This search concerns Cd3Se3O10 (P2_1). We want the biaxial strain in the (010) plane at which its density is 5.470 g/cm³, within 0.020 g/cm³. All runs use PET-MAD-S 1.6 in UPET. You can run the calculation at -4.5, -3, -1.5 and 0 %, but at no other setting.

At 0 %, the first run gives 5.317 g/cm³. The value so far is too low. Since stretching a crystal usually lowers its density, we move to -1.5 %. It gives 5.421 g/cm³.

That was the right direction, but we are not there yet. Next we run at -3 %. It gives 5.529 g/cm³. We stop here. The target of 5.470 g/cm³ lies between the values from -3 % and -1.5 %, and no setting lies between them. Both values are outside the tolerance. -1.5 % comes closest with 5.421 g/cm³. Interpolation gives an estimate of about -2.2 %.